The task: among 15 crystals that contain gallium, find a crystal with a maximum zone-centre phonon frequency without LO shift of 328.38 cm⁻¹, within 20.00 cm⁻¹. UPET with PET-OMat-S calculates one candidate after another. For each candidate, the volume per atom is already known from earlier calculations:

\begin{tabular}{lrr}
\hline
candidate & structure & volume per atom (Å³) \\
\hline
GaIn7Sb7As & Cm & 34.75 \\
MnGa2Cu & P4/mmm & 13.53 \\
Ga3InSb2As2 & P3m1 & 28.41 \\
AlGa5N6 & R3 & 11.56 \\
GaCo3SnS2 & R-3m & 14.87 \\
Ga3P2N & P3m1 & 17.75 \\
GaIn3SbP3 & Pmm2 & 27.08 \\
GaCuSe2 & I-42d & 22.62 \\
SrZn3Ga & I4mm & 20.89 \\
Y2AlGaPt8 & Cmmm & 17.98 \\
V3Ga2WC2 & P3m1 & 12.39 \\
GaBP2 & P-4m2 & 15.92 \\
NbGaGeC & P3m1 & 16.51 \\
Ga3In4As7 & R3m & 27.18 \\
Al5GaN6 & P31m & 10.81 \\
\hline
\end{tabular}

To choose among the candidates, the search uses what earlier results show for crystals that contain gallium, namely that a larger volume per atom mostly comes with a lower maximum zone-centre phonon frequency without LO shift.

We begin with GaCo3SnS2 and obtain 439.38 cm⁻¹. Since the value is too high, we choose Y2AlGaPt8, with a larger volume per atom of 17.98 Å³. The calculation gives 340.49 cm⁻¹. So the search ends here, with the crystal it looks for.